Calculations with r2SCAN in GPAW 26.7.0, made for one candidate at a time, are to find which of 10 crystals that contain tin has a band gap of 3.5 eV, within 0.1 eV.

The formation energy of every candidate is known from previous calculations and is collected in the following table.

| candidate | structure | formation energy (eV/atom) |
|---|---|---|
| Cs2SnBr4Cl2 | I4/mmm | -1.653 |
| Hf2GeSnO8 | Cm | -2.674 |
| Mg2Cu2SnSb | Pmn2_1 | -0.272 |
| Ge11Sn5 | P3m1 | 0.067 |
| GeSnTe4 | Cmc2_1 | -0.065 |
| Li2MgSnS4 | Pc | -1.243 |
| HfGe4SnO8 | P2/m | -1.802 |
| BaSr2Sn4PbO12 | I4/mmm | -2.230 |
| Ba2Zr3SnO9 | P4/mmm | -3.222 |
| Ge2SnS4O2 | P1 | -0.753 |

Since earlier results for crystals that contain tin mostly pair a higher formation energy with a smaller band gap, the candidates are chosen accordingly. The first candidate is Mg2Cu2SnSb, whose band gap comes out as 0.0 eV. To raise the value, a crystal with a lower formation energy is needed. Ba2Zr3SnO9, with -3.222 eV/atom, gives 3.5 eV. It is thus the crystal that was looked for.